The goal is to find the strain along [11-20] under uniaxial stress at which the uniaxial stress for CoRh (P-3m1) comes to -3.177 GPa, within 0.300 GPa. I ran PBE calculations in GPAW 26.7.0 at several settings. We can only run at -1, -0.5, +0.5 and +1 %, which means the closest match among those is the best we can report.

Starting at +0.5 %, the result is 1.535 GPa.

The value so far is too high. Since more stretching needs more tensile stress, the next setting to try is -1 %, which gave -3.313 GPa.

Good enough, as it's inside the tolerance, and the search ends there.

For exactly -3.177 GPa, interpolation between runs gives a setting of about -0.958 %.